Finding the share of Cd replaced by Ag that gives SrCd2AsP (P4mm) a target lattice parameter c

Goal of this workflow: a lattice parameter c of 7.194 Å (within 0.002 Å) for SrCd2AsP (P4mm), reached by adjusting the share of Cd replaced by Ag. Each run is a PET-MAD-S 1.6 calculation in UPET 0.3.1. The settings available for a run are 0, 8.33, 12.5 and 25 %, and nothing in between.

The first run, at 0 %, gives 7.181 Å.

With the first run at the end of the range already too low, every remaining candidate lies on one side. The workflow picks 12.5 % and obtains 7.207 Å.

A straight line through the last two runs reaches the target at about 6.2 %. The nearest available setting is 8.33 %, which gives 7.194 Å.

The result falls within the tolerance, which completes the search.